The aim of this series is to determine at which strain along [001] under uniaxial stress the uniaxial stress of Mo3Sb7 (Im-3m) reaches 1.08 GPa, within 0.30 GPa. Calculations with PET-OMat-S in UPET 0.3.1 are used to answer this. It should be noted that results can be obtained only at -2, -1, +1 and +2 %.

The initial run was made at −1 % and produced −1.35 GPa. It is established that more stretching needs more tensile stress. Given that the value so far is too low, the next setting to examine is +2 %, and its result is 2.44 GPa.

A linear estimate from the last two results places the target at about +0.9 %. The run was made at +1 %, the closest setting available, and yielded 1.25 GPa. This lies within the tolerance of the target, and the search is concluded after three runs.

A summary of every run described above follows, listed in the order in which the runs were completed.

| strain (%) | uniaxial stress (GPa) |
|---|---|
| −1 | −1.35 |
| 2 | 2.44 |
| 1 | 1.25 |